**Finding the biaxial strain in the (001) plane that gives Si5C3 (P-43m) the wanted in-plane stress**

The goal is an in-plane stress of 3.92 GPa for Si5C3 (P-43m), within 0.90 GPa. We change the biaxial strain in the (001) plane and calculate the in-plane stress with PET-OMat-S, using UPET. You can run the calculation at -3, -1.5, +1.5 and +3 %, but at no other setting.

The first run is at +3 %. It gives 8.46 GPa.

The value so far is too high. Since more stretching needs more tensile stress, we move to +1.5 %. It gives 4.53 GPa.

The result is within the tolerance. The search is done.